This part of the data set asks which of 9 crystals of space group Pm-3m that contain oxygen has a maximum zone-centre phonon frequency without LO shift of 359 cm⁻¹, within 10 cm⁻¹. The maximum zone-centre phonon frequency without LO shift is calculated for one candidate at a time with r2SCAN in VASP.

Previous calculations provide the bulk modulus of each candidate. They are summarised in the table below.

| candidate | bulk modulus (GPa) |
|---|---|
| Sr3SnO | 49 |
| Ca3GeO | 64 |
| Sc3GaO | 113 |
| Sc3InO | 106 |
| Ca3SnO | 61 |
| Ca3PbO | 58 |
| Sc3AlO | 109 |
| Ba3SnO | 41 |
| Ca3SiO | 66 |

Earlier results for crystals of space group Pm-3m that contain oxygen show that those with a higher bulk modulus mostly have a higher maximum zone-centre phonon frequency without LO shift. This guides the choice of candidates. Sc3GaO is calculated first, with a result of 522 cm⁻¹. To bring the result down, the search picks a crystal with a lower bulk modulus: Ca3GeO (64 GPa). It gives 358 cm⁻¹. With this result the search is complete. It took two runs in total.